**Screening crystals that contain silicon by longitudinal speed of sound**

Which of 12 crystals that contain silicon had a longitudinal speed of sound of 8.58 km/s, within 0.20 km/s? We calculated one candidate after another with PET-OMAD-S in UPET 0.3.1. Earlier calculations had given the mean nearest-neighbour distance for every candidate, as listed below.

| candidate | mean nearest-neighbour distance (Å) |
|---|---|
| NbReSi4 (C2/m) | 2.62 |
| LuRu2Si2 (I4/mmm) | 2.50 |
| WSi3O8 (Cmmm) | 1.81 |
| Pt8Si5Ge3 (Pm) | 2.44 |
| WMoSi4 (P4/mmm) | 2.59 |
| SiGe7 (Pmn2_1) | 2.43 |
| SiC7 (P-43m) | 1.62 |
| Si2Ge3C (P3m1) | 2.16 |
| Ta5Pt3Si8 (Pm) | 2.47 |
| Si7C (Pm) | 2.13 |
| HfSi3GeSnN8 (Pm) | 1.79 |
| Li2SiO3 (Cmc2_1) | 1.72 |

For crystals that contain silicon, a larger mean nearest-neighbour distance had mostly come with a lower longitudinal speed of sound in earlier results, so the search followed that trend.

First, Pt8Si5Ge3 was calculated and gave 4.43 km/s. Since the result was too low, we chose WSi3O8, with a smaller mean nearest-neighbour distance of 1.81 Å. It gave 8.84 km/s. Since the result was too high, we chose Si7C, with a larger mean nearest-neighbour distance of 2.13 Å. It gave 8.46 km/s. It met the target of 8.58 km/s, so no further crystals were examined.